The task is to pick from 12 crystals with the half-Heusler structure the one whose lattice parameter a is 6.1965 Å, to within 0.0300 Å. Each candidate in turn is calculated with r2SCAN, using GPAW. The mean atomic mass is already known for each candidate.

| candidate | mean atomic mass (u) |
|---|---|
| LiAlGe | 36 |
| ScInGe | 77 |
| LiCdBi | 109 |
| YPtP | 105 |
| ZnHgP | 99 |
| MgCuSn | 69 |
| TiMoSi | 57 |
| LiAlSi | 21 |
| SrCuSb | 91 |
| LuAuSn | 164 |
| ZrSeO | 62 |
| ScNiP | 45 |

Earlier results for crystals with the half-Heusler structure link the two properties: a higher mean atomic mass usually means a larger lattice parameter a. We use this to choose.

The first candidate is SrCuSb. Its lattice parameter a comes out as 6.7736 Å. We need to come down, so we choose LiAlGe, whose mean atomic mass is lower, at 36 u. This gives 5.9870 Å. The value is too low. Next comes TiMoSi, whose mean atomic mass is higher, at 57 u. It gives 5.9580 Å. The result for TiMoSi moved away from the target, against the rule of thumb. So mean atomic mass is not all that counts. The search goes on. Since the value is too low, the next candidate has a higher mean atomic mass. That is ScInGe, with 77 u. Its result is 6.6342 Å. A straight line through the last two results puts the target at a mean atomic mass of about 64 u. The closest remaining candidate is ZrSeO, at 62 u. It gives 5.9618 Å. A linear estimate from the last two points gives a mean atomic mass of about 67 u. Of those left, MgCuSn comes nearest, with 69 u. It gives 6.1814 Å. This is the crystal we looked for.